We want the lattice parameter c of Al5In2BN8 (P3m1) to come to 20.503 Å, give or take 0.006 Å, by changing the pressure. Each run is a calculation with PET-MAD-S 1.6 in UPET. Only the following settings are available for runs: 0, 1.5, 3 and 4.5 GPa.

The run at 3 GPa comes first and gives 20.461 Å.
The value so far is too low. Since pressure usually shortens the lattice parameters, the next setting should be 1.5 GPa. The run at 1.5 GPa gives 20.501 Å.
We have reached the target of 20.503 Å within the tolerance, which ends the search.